The aim was to find the pressure at which the lattice parameter a of Ti3NbSi2Ge2 (Pmmm) came to 3.5787 Å, within 0.0030 Å. The runs used PET-OMat-S in UPET. Only a fixed set of settings was available for the simulations: 0, 2.5, 5 and 7.5 GPa.

A first calculation at 0 GPa yielded 3.6306 Å. The value so far was too high. Since pressure usually shortens the lattice parameters, the next run used 5 GPa, which gave 3.5917 Å. Drawing a straight line through the two latest results suggested about 6.7 GPa. The nearest setting, 7.5 GPa, gave 3.5779 Å. With that, the target of 3.5787 Å was met, and the search stopped.